### Finding the biaxial strain in its plane that gives HfPtTe2Se2 (single layer) a chosen film height

The question for HfPtTe2Se2 (single layer) is at which biaxial strain in its plane its film height reaches 3.474 Å, within 0.007 Å. We answer it with LDA calculations in SIESTA. It is worth keeping in mind that the runs are limited to a fixed set of settings, namely -1.5, -0.75, 0, +0.75 and +1.5 %.

At 0 %, the starting point, the result is 3.506 Å. We are above the target, and with only one run the way forward is not clear. At -1.5 % the value is 3.576 Å. From a straight line through the two latest points, the target should lie near +0.69 %. The closest setting available, +0.75 %, yields 3.476 Å. This is within the tolerance of the target, so the search ends here.